### Selection of crystals that contain barium by formation energy

The aim is to identify, among 12 crystals that contain barium, a crystal with a formation energy within 0.10 eV/atom of −2.42 eV/atom. The formation energy is obtained with PBE in SIESTA for a single candidate at a time. Listed below is the volume per atom of each candidate, as found in earlier calculations.

| candidate | volume per atom (Å³) |
|---|---|
| BaZr2SnO6 (Pmm2) | 15.07 |
| BaPtPb (P-6m2) | 31.25 |
| BaZrCuO4 (I4mm) | 13.80 |
| BaSrPI (R3m) | 38.06 |
| Ba2Mg3Hf2Co2 (P2/m) | 24.96 |
| BaSrCu2O4 (Amm2) | 15.90 |
| Ba2TaMnO6 (P4/mmm) | 13.77 |
| Ba2ZnO3 (C2/c) | 17.99 |
| BaInPt (P-6m2) | 30.39 |
| BaLa2Cu2O6 (I4/mmm) | 14.44 |
| BaSrIn2O5 (Cm) | 17.04 |
| BaSrZr2O6 (Fm-3m) | 14.88 |

For crystals that contain barium, previous results indicate that the formation energy is mostly higher where the volume per atom is larger. The choice of the next candidate is based on this trend.

The first calculation concerns BaSrCu2O4, and the result is −1.80 eV/atom.

The value lies above the target. The search therefore turns to Ba2TaMnO6, whose volume per atom of 13.77 Å³ is smaller, and obtains −2.83 eV/atom.

The last two results, joined by a straight line, suggest a volume per atom of about 14.62 Å³. Among the candidates not yet calculated, BaLa2Cu2O6 (14.44 Å³) is closest. It gives −2.30 eV/atom.

A smaller volume per atom is called for, as the last value was too high. For BaZrCuO4, with a volume per atom of 13.80 Å³, the calculation gives −2.34 eV/atom.

Since this result is within the tolerance, the crystal in question is the one looked for.